Among 13 crystals that contain zirconium, an effective hole mass of 2.38 mₑ (tolerance 0.10 mₑ) is sought. Each candidate is calculated in turn with PBE using CP2K 2026.2.

Candidates and their band gap, from prior calculations:

```
candidate,structure,band gap (eV)
Zr2Rh2BiSb,R3m,1.222
ZrCoP,half-Heusler,1.271
ZrHf2TiS8,I-42m,0.664
BaZrPb2O7,Imma,0.575
Mg2ZrTiO6,R3,3.782
ZrSi6C7,I-4m2,0.517
BaZr3Pb2O9,Amm2,3.178
ZrHf3S8,Pmm2,0.763
ZrGe3O8,Pm,2.771
Zr3HfO8,Immm,3.588
Zr2TiPb3O9,Amm2,2.691
K2ZrZnO4,F-43m,1.830
Ca4Zr4S11O,P1,1.355
```

In earlier results for crystals that contain zirconium, the effective hole mass is mostly larger when the band gap is larger. This is used to choose the next candidate. The search starts with ZrSi6C7, which gives 0.65 mₑ. The value is below the target, so K2ZrZnO4 comes next. Its band gap, 1.830 eV, is larger, and its result is 3.30 mₑ. The straight line through the last two results reaches the target at a band gap of about 1.374 eV, and Ca4Zr4S11O (1.355 eV) is closest among those left. It gives 0.71 mₑ. Outcome: none. Interval for the band gap, from the results and the search rule: 1.355 eV to 1.830 eV. Untried candidates in that interval: none. Closest result: K2ZrZnO4, 3.30 mₑ.